Here we search for the biaxial strain in the (0001) plane that gives Mn2Te3 (R-3c) an in-plane stress of -1.5 GPa, with a tolerance of 0.1 GPa, by running PBEsol calculations in GPAW 26.7.0. Runs are available at -1.6, -0.8, +0.8 and +1.6 % and at no other settings.

To begin, we try +1.6 %. The result is 1.2 GPa. Our current value is too high. Because more stretching needs more tensile stress, the next run uses -0.8 %, and the result is -0.7 GPa. The straight line through our last two points crosses the target near -1.81 %. Running at -1.6 %, the closest setting, gives -1.5 GPa. We are now close enough to the target of -1.5 GPa, and the search is complete after three runs.

The runs described so far are summarised below, in the order in which they were done.

| strain (%) | in-plane stress (GPa) |
|---|---|
| 1.6 | 1.2 |
| -0.8 | -0.7 |
| -1.6 | -1.5 |